### Search over strain along [1-100] under uniaxial stress for a target density in MnCoRh6 (P-6m2)

At which strain along [1-100] under uniaxial stress does the density of MnCoRh6 (P-6m2) come to 11.33 g/cm³, within 0.01 g/cm³? This is determined by calculations with PBE in VASP 6.6.1. The available settings are limited to -3.6, -2.4, -1.2 and 0 %, and no runs are possible in between.

Run 1 at 0 %: 11.16 g/cm³. The result so far is too low, and stretching a crystal usually lowers its density. On that basis the search continues with -1.2 %, which returns 11.22 g/cm³. By a linear estimate the target lies at about -3.4 %. The nearest setting, -3.6 %, is run next and gives 11.34 g/cm³. This agrees with the target within tolerance, which ends the search.